Which share of Se replaced by Te puts the density of Mo4Se3S5 (Pm) at 6.169 g/cm³, allowing 0.030 g/cm³ either way? Runs with PBE+D3(BJ) in GPAW provide the answer. Runs were possible at a fixed set of values, namely 0, 33.3, 66.7 and 100 %.

We start at 66.7 %. The result is 6.327 g/cm³. The result lies above the target. A second run, at 33.3 %, is needed to find the direction. It yields 6.159 g/cm³. That does it. The run at 33.3 % gives 6.159 g/cm³, and the target is reached after two runs.